**Identification of a crystal with a given elastic constant C12 from among crystals of space group F-43m that contain platinum**

Among 13 crystals of space group F-43m that contain platinum, one is sought whose elastic constant C12 equals 100.5 GPa within 5.0 GPa. The candidates are calculated one after the other with PET-OMAD-S in UPET. Earlier calculations provide the formation energy for every candidate, as shown below.

| candidate | formation energy (eV/atom) |
|---|---|
| MgGaAgPt | -0.357 |
| TaAgPtRu | -0.095 |
| Li2InPt | -0.555 |
| LiGaCdPt | -0.498 |
| TiAgPtRu | -0.199 |
| LiGaInPt | -0.539 |
| Li2GaPt | -0.639 |
| AlAgPtRu | -0.145 |
| Li2CdPt | -0.421 |
| LiGaAuPt | -0.465 |
| LiMgPtSn | -0.685 |
| GaAgPtRu | -0.001 |
| LiPtRhBi | -0.231 |

Since earlier results for crystals of space group F-43m that contain platinum show that a higher formation energy mostly accompanies a higher elastic constant C12, this relation serves as a guide in choosing among the candidates. The search begins with LiPtRhBi. Its elastic constant C12 is calculated to be 164.5 GPa. As the value exceeds the target, the next candidate should have a lower formation energy. This is LiGaAuPt, at -0.465 eV/atom, which gives 134.2 GPa. The value is too high. Taking Li2InPt next, whose formation energy is -0.555 eV/atom and thus lower, gives 73.5 GPa. The last two results, joined by a straight line, point to a formation energy of about -0.515 eV/atom. The nearest candidate left is LiGaCdPt (-0.498 eV/atom), which gives 100.7 GPa. This lies within the tolerance, and the crystal is accordingly the one sought.